The task in this entry is to find the biaxial strain in the (0001) plane at which the volume per atom of Si2Ge3 (R-3m) comes to 22.285 Å³, with a tolerance of 0.080 Å³. I use PET-OMAD-S in UPET 0.3.1. Calculations can be done at -2.4, -1.2, 0, +1.2 and +2.4 % and at no other settings.

The first run, at 0 %, gives 21.536 Å³.

Because stretching a crystal usually gives it more volume, a value that is too low tells me which side to search. I choose +2.4 % and obtain 22.326 Å³. This result lies close enough to 22.285 Å³, and the search ends after two runs.